Among 13 crystals that contain germanium, we look for one with an effective electron mass of 1.65 mₑ ± 0.06 mₑ. Candidates are calculated one by one with PBE+U in SIESTA. Before these calculations, each structure was relaxed with PBE.

From earlier calculations, the candidates have the following band gaps:

| candidate | band gap (eV) |
|---|---|
| SiGeO4 (Pmn2_1) | 2.3 |
| HfGeSn2O8 (Imm2) | 1.3 |
| MgGeSn2O6 (R3) | 1.9 |
| SiGeN2O (P2_1) | 3.7 |
| ZrGeO4 (Pmn2_1) | 1.6 |
| TiSi2GeN4O2 (P1) | 2.8 |
| GeSnO4 (Pmn2_1) | 0.4 |
| GeSnO3 (Amm2) | 0.8 |
| Ti2GeO6 (C2) | 4.0 |
| TiZn2GeO6 (R3) | 3.0 |
| TiGe2O6 (C2) | 4.0 |
| TiGeO4 (Pmn2_1) | 1.8 |
| GeO2 (C222_1) | 3.3 |

For crystals that contain germanium, a larger band gap has mostly gone with a larger effective electron mass in earlier results, and the choice follows this.

The search starts with GeO2, which gives 0.76 mₑ. The result is below the target. A larger band gap is needed, so Ti2GeO6 (4.0 eV) comes next and gives 1.65 mₑ. This is the crystal sought, and the search stops here after two runs.